Which pressure gives Al4Ni (C2/m) a volume per atom of 13.73 Å³, within 0.10 Å³, is the question here, and calculations with PET-OMat-S in UPET settle it. Runs are available at 0, 5, 10 and 15 GPa and at no other settings.

Starting at 0 GPa, we find 14.73 Å³.

The value so far is too high. Since pressure lowers the volume per atom, the search moves to 10 GPa, which gives 13.52 Å³.

The target sits between the values at 0 GPa and 10 GPa. The intermediate setting 5 GPa gives 14.06 Å³.

Between the adjacent settings 5 GPa and 10 GPa, the result passes through 13.73 Å³, but neither setting comes within the tolerance. Of the two, 10 GPa lies closer, giving 13.52 Å³. Interpolating linearly, the target corresponds to roughly 8.1 GPa.